For Ti4ZnPbN2 (P-6m2), I searched for the biaxial strain in the (0001) plane that sets its density to 7.039 g/cm³, within 0.006 g/cm³, using CHGNet 0.3.0 in the chgnet package. The settings available to me were limited to -0.8, 0, +0.8 and +1.6 %.

At 0 %, the result is 7.089 g/cm³.

So far the value was too high. It is well established that stretching a crystal usually lowers its density, so the next setting to try was +1.6 %, and it gave 7.012 g/cm³.

Fitting a straight line to the last two runs points to about +1.04 %. The nearest setting, +0.8 %, gives 7.043 g/cm³.

That is close enough to the target of 7.039 g/cm³, so the search ends after three runs.